**Finding the biaxial strain in the (001) plane that gives Ga5In2N7 (I-4m2) a chosen strain normal to the plane**

For Ga5In2N7 (I-4m2), the strain normal to the plane should reach 0.912 %, within 0.200 %. The biaxial strain in the (001) plane needed is found with PBEsol in VASP. Calculations are available only at -1.6, -0.8, +0.8 and +1.6 %.

Starting at +1.6 %, the value is −1.857 %. The value so far is too low. Since a crystal that is stretched in a plane usually gets thinner across it, the next setting is +0.8 %, which gives −0.918 %.

By a straight line through the last two points the target lies at about −0.76 %. The run at −0.8 %, nearest to it, gives 0.898 %. That lies close enough to the target of 0.912 %, and the search stops here.